At what strain along [001] under uniaxial stress does the maximum zone-centre phonon frequency without LO shift of LuBi (rock salt) come to 128.90 cm⁻¹, within 0.60 cm⁻¹? Calculations with PBEsol in VASP answer this. The available settings are limited to -1.5, -1, -0.5 and 0 %.

Starting at 0 %, the result is 120.16 cm⁻¹. The first run already used a setting at one end of the range, and its result came out too low. That leaves only the settings on one side, so the next run uses −0.5 %, which gives 124.41 cm⁻¹. The last two runs, joined by a straight line, put the target at roughly −1.03 %. At −1 %, the closest setting to that, the result is 128.54 cm⁻¹. The result is close enough to the target, so we are done after three runs.